The task is to find a crystal with a formation energy of -1.5478 eV/atom, within 0.0700 eV/atom, among 13 crystals of four elements. Each candidate is calculated separately with MACE-MPA-0 in MACE.

For each candidate, the mean nearest-neighbour distance is already known from previous calculations. The table below shows these values.

| candidate | mean nearest-neighbour distance (Å) |
|---|---|
| Ni6IrRuSi8 (Pm) | 2.3097 |
| Ni3CuAg2Sn2 (Pm) | 2.6092 |
| Y2Tl2S3O (Pm) | 2.6362 |
| Ca2CuOsO6 (Fm-3m) | 2.1025 |
| HfRuPb2O6 (Fm-3m) | 2.1878 |
| Sr2Zr2Se5O (Amm2) | 2.6224 |
| LiGaAgPt (F-43m) | 2.7219 |
| BaCaSn2O6 (P4mm) | 2.1830 |
| TaInGe2O6 (Fm-3m) | 2.1772 |
| Al3Ga4InO12 (R3) | 1.9209 |
| Ti4AlInP2 (P-6m2) | 2.5126 |
| Co2PtRuSi8 (P4/mmm) | 2.3502 |
| TaIr2MoSi2 (Pmn2_1) | 2.4531 |

Earlier work on crystals of four elements shows a common tendency. Those with the larger mean nearest-neighbour distance mostly also have the higher formation energy. The next candidate is chosen with this in mind.

For LiGaAgPt, the first candidate, the calculation yields -0.4410 eV/atom.

The result exceeds the target. We therefore turn to Co2PtRuSi8, whose mean nearest-neighbour distance of 2.3502 Å is smaller. Its value is -0.4187 eV/atom.

With Co2PtRuSi8, the search moves away from the target. The mean nearest-neighbour distance clearly does not account for everything. We proceed nonetheless. Since the value is too high, the next candidate should have a smaller mean nearest-neighbour distance. For Al3Ga4InO12 (1.9209 Å), the result is -2.3603 eV/atom.

A linear estimate gives a mean nearest-neighbour distance of about 2.1005 Å for the target. Of the candidates left, Ca2CuOsO6 lies closest, at 2.1025 Å. It gives -1.7705 eV/atom.

The straight line through the previous two results points to a mean nearest-neighbour distance of about 2.1711 Å. The nearest candidate left is TaInGe2O6, whose mean nearest-neighbour distance is 2.1772 Å. The result is -1.5892 eV/atom.

This lies within the tolerance. This crystal is the one that was sought.